We require the biaxial strain in the (111) plane that brings the minimum direct gap of AlSb (zinc blende) to 1.77 eV (tolerance 0.05 eV). Runs were made with GPAW 26.7.0 at the r2SCAN level. Runs are limited to 0, +1.5, +3 and +4.5 %, and no intermediate settings are available.

The first run, at 0 %, gives 2.07 eV. Because the first setting was at the edge of the range and its value was too high, the remaining settings all lie in one direction. +1.5 % follows and returns 1.75 eV.

The result is within tolerance of the target of 1.77 eV, and the search closes here. By interpolation between the runs, the value would be exactly 1.77 eV at roughly +1.41 %.